## Ir (fcc): choosing the pressure to reach a target Poisson's ratio

For Ir (fcc), we search for the pressure that brings the Poisson's ratio to 0.2479 within 0.0005. Each run is a PBEsol calculation in VASP 6.6.1. Only the settings 0, 4, 8 and 12 GPa can be computed, and the search is restricted to these values.

We start at 0 GPa and obtain 0.2410. Since the first run, at the very edge of the range, fell short of the target, the search could only move one way. The run at 8 GPa followed and returned 0.2476. The result lies within the tolerance, which completes the search after two runs.